# The electron affinity across films with (11-20) faces and a match to the target

To find which of 15 films with (11-20) faces has an electron affinity within 0.1 eV of 3.8 eV, I calculated the candidates in turn with PBEsol, using VASP.

I already had the band gap of every candidate from previous calculations, listed below.

| candidate | crystal structure | film | band gap (eV) |
|---|---|---|---|
| AsP(11-20) | R3m | 5.4 Å | 0.260 |
| Sn2PbTe2Se(11-20) | P3m1 | 6.6 Å | 0.338 |
| GaInAs2(11-20) | R3m | 8.3 Å | 1.008 |
| Cd2Si2SbP3(11-20) | – | 8 Å, Sb at the surface | 0.396 |
| Be3HgSe2S2(11-20) | R3m | 5.5 Å | 1.488 |
| Cd4HgSe4S(11-20) | R3m | 6.4 Å | 1.303 |
| ZnSiN2(11-20) | P3m1 | 9.1 Å | 1.086 |
| AlAs(11-20) | wurtzite | 6.0 Å | 0.930 |
| Cd2TeSe(11-20) | R3m | 4.5 Å | 1.926 |
| GaTlAsP(11-20) | P3m1 | 4.1 Å | 1.613 |
| InAlSb2(11-20) | R3m | 11.2 Å | 0.519 |
| GaBSb2(11-20) | R3m | 4.0 Å | 0.878 |
| Al4InP5(11-20) | R3m | 5.9 Å | 0.447 |
| GaInSb2(11-20) | R3m | 8.9 Å | 0.616 |
| YScAlN3(11-20) | P3m1 | 6.4 Å | 1.348 |

I chose with one rule in mind: for films with (11-20) faces, earlier results show the band gap and the electron affinity mostly move in opposite directions, so a larger band gap points to a smaller electron affinity.

I began with Al4InP5(11-20) and found an electron affinity of 5.1 eV.

That was too high. I tried Be3HgSe2S2(11-20) next, with a band gap of 1.488 eV, which is larger, and found 4.2 eV.

Too high. Next I took Cd2TeSe(11-20), whose band gap is larger (1.926 eV), and got 3.6 eV.

The last two points, on a straight line, suggest a band gap of about 1.780 eV. Among those left, GaTlAsP(11-20) is nearest with 1.613 eV. It came out at 3.8 eV.

So this one fits, and I did not need to look further.